**How pressure controls the volume per atom of ZrTaNb2N4 (R-3m)**

At what pressure does the volume per atom of ZrTaNb2N4 (R-3m) reach 10.543 Å³, within 0.020 Å³? Calculations with PBEsol in Quantum ESPRESSO 7.5 answer this. We may pick from 0, 4, 8 and 12 GPa. No other setting can be run.

Run one is at 0 GPa. It yields 10.785 Å³. Here the result is too high. It is known that pressure lowers the volume per atom. Following this, we try 4 GPa. It yields 10.653 Å³. The linear estimate from the last two runs is 7.3 GPa. Nearest to that is 8 GPa, which gives 10.530 Å³. Close enough. The target of 10.543 Å³ is reached, and the search ends after three runs.